### Screening of crystals that contain gold for a chosen maximum zone-centre phonon frequency without LO shift

Among 15 crystals that contain gold, one with a maximum zone-centre phonon frequency without LO shift of 147 cm⁻¹ is sought. The tolerance is 10 cm⁻¹. Calculations use MACE-MPA-0 in MACE 0.3.16 and cover one candidate per run.

Known mean atomic masses of the candidates:

```
candidate     structure  mean atomic mass (u)
ZnAu2SnTe4        I-42m                   136
Al3Ni2Au3          P4mm                    99
Al2AuBi2           C2/c                   134
NiAu2Sn           F-43m                   143
Au2Pb       cubic Laves                   200
MnAlFeAu          F-43m                    84
Sr2Au2AsP         P-6m2                   113
ScZnAuC2          P-4m2                    66
AuBi2Sb2           Aea2                   172
LaNi4Au           P-6m2                    95
Al2Co3Au3          Fmmm                   103
ScFeAu2O4         P-3m1                    70
Al2Tl2CoAu         R-3m                   120
NiAuSn8            C222                   121
AlAuSe2           I-42d                    95
```

For crystals that contain gold, earlier results link the mean atomic mass to the maximum zone-centre phonon frequency without LO shift. A higher mean atomic mass mostly means a lower maximum zone-centre phonon frequency without LO shift. Candidates are chosen accordingly. Run 1: ScZnAuC2. Result: 406 cm⁻¹. The last result is too high. A crystal with a higher mean atomic mass is next. This is ZnAu2SnTe4, with a mean atomic mass of 136 u. It gives 155 cm⁻¹. This is the crystal looked for. The search concludes.